The pressure at which GaB3N4 (Imm2) reaches a target band gap

To find where the band gap of GaB3N4 (Imm2) equals 1.34 eV within 0.05 eV, we vary the pressure and calculate each setting with LDA in SIESTA. We use crystal structures that were previously relaxed with r2SCAN+D3(BJ). We compute this quantity only at 0, 2, 4, 6 and 8 GPa.

The first run, at 8 GPa, gives 0.76 eV.
Because the first run sits at an extreme setting and its value falls short of the target, every remaining candidate lies on one side. The next run uses 4 GPa and yields 1.06 eV.
A linear estimate from the last two runs puts the target near 0.3 GPa, so we run at 0 GPa, the closest available setting, and obtain 1.50 eV.
The straight line through the two most recent points crosses the target at roughly 1.5 GPa. Running at 2 GPa, as close as the settings allow, gives 1.25 eV.
No setting meets the tolerance. The target of 1.34 eV lies between the results for the neighbouring settings 0 GPa and 2 GPa, but neither falls close enough. The closest is 2 GPa, with 1.25 eV, and a straight line between the two results reaches the target at about 1.3 GPa.